# Finding the pressure that gives GaInP2 (R3m) a chosen maximum zone-centre phonon frequency without LO shift

This search looks for the pressure that gives GaInP2 (R3m) a maximum zone-centre phonon frequency without LO shift of 358.09 cm⁻¹, to within 0.50 cm⁻¹. Each run is a PBEsol calculation in VASP 6.6.1. Runs can be made at 0, 0.5, 1 and 1.5 GPa only.

A first calculation at 0 GPa yields 351.85 cm⁻¹.
A result that is too low at an extreme setting leaves settings on one side only. The search therefore continued with 1 GPa. This run gave 358.24 cm⁻¹.
This is within the tolerance, and the search ended.
Interpolation between the runs gives exactly 358.09 cm⁻¹ at about 0.977 GPa.